Out of 15 crystals of four elements, which one has a maximum zone-centre phonon frequency without LO shift of 699 cm⁻¹, to within 20 cm⁻¹? I calculated the candidates one by one with PBEsol in the unnamed code. The table below lists the volume per atom of each candidate, as known from earlier calculations.

| candidate | volume per atom (Å³) |
|---|---|
| AlCdNO (Pmc2_1) | 12.7 |
| Ba3Ti2SnO9 (Cmm2) | 13.1 |
| Al2Ga4SbN5 (Pm) | 13.3 |
| Al3NiPtRh (P4mm) | 13.1 |
| Sr2ZrPbO6 (Amm2) | 14.7 |
| ZnAlIr4B4 (C2/m) | 11.1 |
| Y2Al5GaN8 (P4/mmm) | 10.4 |
| Ti4InGeC2 (P-6m2) | 13.8 |
| Cs2AgPdF6 (Fm-3m) | 16.9 |
| Ba2ZrPbO6 (Fm-3m) | 15.1 |
| Na2LiCuTe2 (P-6m2) | 23.6 |
| Y2ScAu3O6 (C2/m) | 15.2 |
| Ga2InSbAs2 (P3m1) | 26.5 |
| K2TiSb2S6 (P-3) | 25.2 |
| ZrNbMo2N4 (P2/m) | 10.5 |

In crystals of four elements, the volume per atom and maximum zone-centre phonon frequency without LO shift have tended to move in opposite directions in earlier results: a larger volume per atom mostly means a lower maximum zone-centre phonon frequency without LO shift. That guides the search.

I started with AlCdNO, whose maximum zone-centre phonon frequency without LO shift comes out as 734 cm⁻¹. Since the result is too high, I moved to a crystal with a larger volume per atom, namely Ti4InGeC2 (13.8 Å³), which gives 649 cm⁻¹. Since the result is too low, I moved to a crystal with a smaller volume per atom, namely Ba3Ti2SnO9 (13.1 Å³), which gives 725 cm⁻¹. Too high, so the next choice is Al2Ga4SbN5, whose volume per atom is larger at 13.3 Å³. The result is 704 cm⁻¹. That is within tolerance, so this crystal is the answer to the search.